### Picking a crystal from the chlorine-doped crystals by its substitution energy

I want to find which of 12 chlorine-doped crystals has a substitution energy of -1.1 eV, within 0.2 eV. I calculate the substitution energy for one candidate at a time with PBE in VASP 6.6.1. The distance to the site's neighbours for every candidate is known from previous runs. Here they are:

| candidate | crystal structure | defect | mean distance to neighbours (Å) |
|---|---|---|---|
| Mg2ZnCdO4 | P4mm | Cl-doped, cell of 32 atoms | 2.64 |
| KAuF4 | I4/mcm | Cl-doped, cell of 24 atoms | 2.24 |
| LaB4C2 | Amm2 | Cl-doped, cell of 28 atoms | 2.61 |
| Cu3Se2 | P-42_1m | Cl-doped, cell of 30 atoms | 2.65 |
| AgSnSe2 | R-3m | Cl-doped, cell of 28 atoms | 2.98 |
| In2PTe | R-3m | Cl-doped, cell of 28 atoms | 3.09 |
| Zn2SeS | P6_3mc | Cl-doped, cell of 32 atoms | 2.62 |
| K2O | P-3 | Cl-doped, cell of 27 atoms | 3.35 |
| MgPbSeS | R3m | Cl-doped, cell of 28 atoms | 2.70 |
| Mg2SnPb3S6 | P3m1 | Cl-doped, cell of 36 atoms | 3.11 |
| Mg5ZnO6 | C2/m | Cl-doped, cell of 24 atoms | 2.41 |
| Ta4C3 | R3m | Cl-doped, cell of 28 atoms | 2.47 |

Earlier results for chlorine-doped crystals show that those with a larger distance to the site's neighbours mostly have a lower substitution energy. I use this to choose the next candidate.

Candidate 1 is Cl-doped MgPbSeS. Result: 0.3 eV. The result is above the target, so I picked Cl-doped In2PTe, with a larger distance to the site's neighbours of 3.09 Å. Result: -1.2 eV. This is within tolerance, so the search ends here after two runs.